# Which strain along a shortest lattice vector under uniaxial stress gives the target ionisation energy in MnNiP2S6 (single layer)

Which strain along a shortest lattice vector under uniaxial stress gives MnNiP2S6 (single layer) an ionisation energy of 5.352 eV, within 0.006 eV? This is found by calculation, with PBE in VASP. No setting other than -2, -1, 0, +1 and +2 % can be run.

First run at 0 %: the result is 5.303 eV.

Too low. The direction is not yet known, so a second run is made at −1 %. It gives 5.274 eV.

Drawing a straight line through the last two results puts the target near +1.7 %. At +2 %, the nearest available, the value is 5.354 eV.

This lies close enough to the target of 5.352 eV, and the search stops after three runs.